Which of 9 crystals with the rutile structure has a volume per atom of 41.5 Å³, within 1.0 Å³? The candidates were calculated one at a time with r2SCAN+D3(BJ) in VASP to answer this. For every candidate, the table below gives the mean atomic mass, which was known beforehand.

| candidate | mean atomic mass (u) |
|---|---|
| PbO2 | 79.7 |
| TeI2 | 127.1 |
| Te2C | 89.1 |
| CuO2 | 31.8 |
| SeI2 | 110.9 |
| TeBr2 | 95.8 |
| SnO2 | 50.2 |
| TeO2 | 53.2 |
| GeO2 | 34.9 |

Among crystals with the rutile structure, a higher mean atomic mass has mostly gone along with a larger volume per atom in earlier results, which served as a guide in this search.

Starting with Te2C, the calculation yields 36.4 Å³.

The value is too low, which points to a crystal with a higher mean atomic mass, and TeBr2, whose mean atomic mass is 95.8 u, yields 42.4 Å³.

The value is close enough to 41.5 Å³ to identify this crystal as the one sought, after two runs.